We search 10 crystals of space group Immm for a volume per atom of 26.82 Å³, allowing 0.70 Å³. The candidates are calculated one after another with r2SCAN, using VASP 6.6.1. Each candidate's mean atomic mass is already available, as the table shows.

| candidate | mean atomic mass (u) |
|---|---|
| Hf3Ti3Cr2N8 | 55.9 |
| K2Au3 | 133.8 |
| Ca2MgS3 | 33.4 |
| TiV3O8 | 27.4 |
| Ti2NbWO8 | 41.7 |
| Ca2MgO3 | 25.4 |
| Ca2MgSe3 | 56.9 |
| Ag2PdO2 | 70.8 |
| Sr2PdSe3 | 86.4 |
| CoPt2Si6 | 68.6 |

Among crystals of space group Immm, a higher mean atomic mass mostly goes with a larger volume per atom, according to earlier results. We use this to choose the next candidate.

For the first candidate, Hf3Ti3Cr2N8, the calculation gives 10.30 Å³. Since the value is too low, we choose K2Au3, whose mean atomic mass is higher, at 133.8 u. Its result is 27.06 Å³. This crystal meets the target of 26.82 Å³ within the tolerance, so it is the one we wanted.